At which biaxial strain in the (001) plane does the mean nearest-neighbour distance of SiSn3C4 (P-43m) come to 2.041 Å, within 0.001 Å? Calculations with PET-OMat-S in UPET answer this. Calculations can be run only at the following settings: -0.5, 0, +0.5 and +1 %.

A first run at 0 % gives 2.034 Å. The value so far is too low. Since stretching a crystal usually moves its atoms apart, the next run moves to +0.5 %, which gives 2.038 Å. Drawing a straight line through the last two results gives about +0.88 % for the target. The closest setting that can be run is +1 %. It gives 2.042 Å. That result is close enough to 2.041 Å, and the search stops.

All of the runs described above appear in the table below, listed in order of execution.

| strain (%) | mean nearest-neighbour distance (Å) |
|---|---|
| 0 | 2.034 |
| 0.5 | 2.038 |
| 1 | 2.042 |